**Adjusting the share of Ta replaced by V to obtain a chosen lattice parameter a for TaC (rock salt)**

In this section I look for the share of Ta replaced by V that brings the lattice parameter a of TaC (rock salt) to 4.41 Å, within 0.01 Å, with calculations done in the unnamed plane-wave code at the HISS level. Only the settings 0, 25, 50, 75 and 100 % were available for the runs.

Starting at 25 %, the calculation returns 4.37 Å. Because the value is too low and the direction is not yet known, the next run was made at 75 %, and it gives 4.20 Å.

Since the last change moved the value away from the target, I went to the other side instead, to 0 %, where the result is 4.43 Å. Neither 0 % nor 25 % meets the tolerance, although the target of 4.41 Å lies between their results and the two settings are neighbours. The closest result is 4.43 Å, from 0 %. Drawing a straight line between both results gives about 8 % for the target.

All the runs discussed so far are summarised below in the sequence in which they were performed.

| share replaced (%) | a (Å) |
|---|---|
| 25 | 4.37 |
| 75 | 4.20 |
| 0 | 4.43 |